For WMoS4 (single layer), what biaxial strain in its plane gives a minimum direct gap of 2.210 eV within 0.009 eV? Calculations with HSE06@PBE, done in GPAW 26.7.0, will tell us. The structures themselves come from an earlier relaxation with PBE, not from the method used for the properties. The calculations can only be run at the following settings: -0.5, 0, +0.5 and +1 %.

We begin at 0 % and obtain 2.266 eV. That is higher than we want. One run alone does not show which way the setting should change, so a second run follows at +0.5 %, giving 2.209 eV. This result meets the target within the tolerance, so we stopped the search at this point.